The biaxial strain in the (0001) plane at which BePdF6 (R-3) reaches a given density

The runs below search for the biaxial strain in the (0001) plane that gives BePdF6 (R-3) a density of 4.70 g/cm³, allowing 0.01 g/cm³ either way. They were done with PBE in VASP. The settings covered by the runs are -3.6, -2.4, -1.2 and 0 %. No other settings can be checked with this data.

At 0 %, the first calculation gives 4.47 g/cm³. The current value is too low, and stretching a crystal usually lowers its density. The search therefore moves to -1.2 %, which gives 4.55 g/cm³.

A straight line through the last two runs reaches the target at about -3.5 %. The nearest available setting is -3.6 %, which gives 4.70 g/cm³. The result is within the tolerance, so the search stops here.